Of 9 crystals that contain cadmium, the one whose volume per atom equals 27.52 Å³ to within 0.70 Å³ is to be identified. Calculations are done singly, with PBE using VASP.

The mean atomic mass is already known for every candidate and is listed below.

| candidate | structure | mean atomic mass (u) |
|---|---|---|
| CdCl3 | R-3m | 54.7 |
| Mg2CdTe3 | P1 | 90.6 |
| MgCdO | P4mm | 50.9 |
| Mg4CdS3 | Pm-3m | 38.2 |
| Cd4Se | P4/mmm | 105.7 |
| CdHg2Se3 | P6_3mc | 125.1 |
| ZnCdSe4S2 | P6/mmm | 69.7 |
| CdF3 | Pmmn | 42.4 |
| CdH6 | P4mm | 16.9 |

The choice is guided by a trend seen in earlier results for crystals that contain cadmium: where the mean atomic mass is higher, the volume per atom is mostly larger as well. First, ZnCdSe4S2 was calculated, giving 32.15 Å³. The result exceeds the target. The next candidate is therefore MgCdO, whose mean atomic mass is lower at 50.9 u. Its result was 16.20 Å³. Drawing a straight line through the previous two results pointed to a mean atomic mass of about 64.2 u. Among those left, CdCl3 (54.7 u) was closest. Its result was 27.57 Å³. The result matches the target of 27.52 Å³, so this is the crystal that was looked for. The search took three runs.